Here is our question. Which of 10 crystals that contain aluminium has an electronic permittivity of 5.90, within 0.20? We calculate the electronic permittivity for one candidate at a time, using PBEsol in VASP. Earlier calculations give the minimum direct gap of each candidate. The table below lists these values.

| candidate | structure | minimum direct gap (eV) |
|---|---|---|
| La2ScAlO6 | I4/m | 3.5 |
| NaAlTe2 | I-42d | 2.1 |
| ScAl5N6 | C2/m | 3.1 |
| YAlInN3 | P3m1 | 1.9 |
| AlN | P6_3/mmc | 3.3 |
| AlP | zinc blende | 3.2 |
| Al3GaP4 | P-43m | 1.5 |
| Al3GaAs2P2 | P3m1 | 1.3 |
| LuAlP2 | P3m1 | 1.7 |
| Al2GaBN4 | Pmm2 | 2.9 |

The minimum direct gap is a good guide here. For crystals that contain aluminium, earlier results show that a larger minimum direct gap mostly means a lower electronic permittivity. We choose candidates with this in mind. Let us begin with Al2GaBN4. Its electronic permittivity is 5.03. The result is below what we want. We turn to YAlInN3, which has a smaller minimum direct gap of 1.9 eV. Its calculation gives 8.36. This result is too high. So we pick a crystal with a larger minimum direct gap. We choose NaAlTe2, whose minimum direct gap is 2.1 eV. It gives 5.95. This crystal is the one we wanted. The search ends after three runs.